Which of 13 crystals of two elements has a density of 7.8 g/cm³, within 0.2 g/cm³? Calculations in Quantum ESPRESSO with PBE+D3(BJ) answer this, one candidate after another. Before the search, the mean atomic mass is known for all candidates. Here are the values.

```
candidate    structure  mean atomic mass (u)
Bi3Se4            R-3m                   135
InS               C2/m                    73
BiI        zinc blende                   168
CaSi              Cmcm                    34
LaBr3           P6_3/m                    95
LiC12           P6/mmm                    12
InN           wurtzite                    64
NaI               Cmmm                    75
AlN           wurtzite                    20
GaSe               R3m                    74
Sb2Te           P4/nmm                   124
CuO           P6_3/mmc                    40
GaSb          wurtzite                    96
```

For crystals of two elements, earlier results link mean atomic mass and density. When the mean atomic mass is higher, the density is mostly higher as well. This guides the search.

First, AlN is calculated. Its density is 3.3 g/cm³.

Since the result is too low, the next candidate has a higher mean atomic mass. It is Sb2Te, whose mean atomic mass is 124 u. The calculation gives 7.4 g/cm³.

A linear estimate from the last two results points to a mean atomic mass of about 134 u. The closest remaining candidate is Bi3Se4, with 135 u. Its result is 7.9 g/cm³.

The value meets the target of 7.8 g/cm³. The search ends with this crystal.